We wish to determine the biaxial strain in the (0001) plane for which GeSn (R-3m) has a density of 5.68 g/cm³, allowing a tolerance of 0.02 g/cm³. Each trial is a calculation with PBEsol, carried out in Quantum ESPRESSO. Only the settings -1.5, 0, +1.5 and +3 % may be used for runs. Intermediate values are not accessible.

The first run, at +3 %, gives 5.32 g/cm³. As the value found so far is too low and stretching a crystal usually lowers its density, the search continues with +1.5 %. The result at this setting is 5.44 g/cm³.

A straight line through the last two runs reaches the target at about -1.5 %. The nearest available setting is -1.5 %, which gives 5.69 g/cm³. This lies within the tolerance of the target, and the search ends here after three runs.